Aim: find the biaxial strain in the (100) plane at which V2O5 (Pmmn) has an effective hole mass of 3.832 mₑ (tolerance 0.100 mₑ). Method: PBE, run in SIESTA 5.4.2. Only -0.5, 0, +0.5 and +1 % can be run, and nothing else is available.

At +1 % the result is 4.149 mₑ.
An end setting was used first and its value is too high. Only one side is left to search, and 0 % comes next, with 3.324 mₑ.
Drawing a straight line through the last two points puts the target near +0.62 %. The closest setting on offer is +0.5 %. Result: 3.490 mₑ.
Neither +0.5 % nor +1 % is within tolerance, though the target (3.832 mₑ) lies between their results and the two are neighbouring settings. The closer of the two is +1 %, with 4.149 mₑ. By straight-line interpolation the target would be reached near +0.76 %.